Which of the crystals that contain lead reaches a chosen transverse speed of sound

Which of 11 crystals that contain lead has a transverse speed of sound of 2.74 km/s, within 0.06 km/s? We calculate the transverse speed of sound with r2SCAN in VASP 6.6.1, one candidate at a time.

The following table lists the mean atomic mass of each candidate, which is known beforehand.

| candidate | structure | mean atomic mass (u) |
|---|---|---|
| Ir3Pb2Se2 | R-3m | 164.1 |
| SnPb3Se4 | Cmmm | 132.0 |
| Cd3PbTe4 | P-43m | 131.9 |
| Si5Sn2Pb | P-42m | 73.1 |
| RhPb | R-3m | 155.1 |
| SnPb2Se3 | P-3m1 | 128.3 |
| SrPb2 | CdI2 type | 167.3 |
| Pb4TeSe3 | Cmmm | 149.2 |
| Ti2Pb2O5 | P4/mmm | 65.6 |
| AuPb | NiAs type | 202.1 |
| NbPbAsO6 | P312 | 52.3 |

The choice of the next candidate follows a trend seen in earlier results for crystals that contain lead: a higher mean atomic mass mostly comes with a lower transverse speed of sound.

We take Cd3PbTe4 first and obtain a transverse speed of sound of 0.83 km/s. Since the result falls short of the target, the next candidate has a lower mean atomic mass. We take Ti2Pb2O5 (65.6 u) and find 2.72 km/s. This crystal matches the target 2.74 km/s and ends the search after two runs.